The task is to find, among 14 crystals that contain indium, a crystal whose density is 5.630 g/cm³ within 0.080 g/cm³. The calculations use r2SCAN+D3(BJ) in VASP 6.6.1. They are done one candidate at a time.

Each candidate's mean atomic mass is known in advance, as follows:

| candidate | mean atomic mass (u) |
|---|---|
| AlGa2In3Se3S3 (Cm) | 70.3 |
| In8Te3Se3S2 (Pm) | 100.1 |
| GaIn7Se8 (Cm) | 94.1 |
| Ga2In2Sb3P (Amm2) | 95.7 |
| Ga6InSb7 (Imm2) | 99.0 |
| In3Te4 (C2/m) | 122.1 |
| InAuSb2 (P3m1) | 138.8 |
| InSbTe2Se (R3m) | 114.2 |
| InBN2 (R3) | 38.4 |
| InAlN2 (P4/mmm) | 42.5 |
| GaIn5Se6 (Cm) | 93.1 |
| In4SbAs3 (P-43m) | 100.7 |
| Ga2In2Te2SeS (Cm) | 91.9 |
| ZnIn2S4 (P6_3mc) | 60.5 |

We know something from earlier results. In crystals that contain indium, the density is mostly higher when the mean atomic mass is higher. The search uses this.

Starting with GaIn5Se6, we obtain 5.385 g/cm³. The result is too low. In8Te3Se3S2 has a higher mean atomic mass, namely 100.1 u. It comes out at 5.337 g/cm³. The rule of thumb does not hold for In8Te3Se3S2. Its result moved away from the target. Clearly, the mean atomic mass is not the only factor. We are below the target. We pick a crystal with a higher mean atomic mass. That is InSbTe2Se, with 114.2 u, and it gives 6.298 g/cm³. Drawing a straight line through the last two results gives about 104.4 u for the mean atomic mass. Of those left, In4SbAs3 (100.7 u) is nearest: 5.634 g/cm³. This is the crystal we wanted. No further candidates are needed.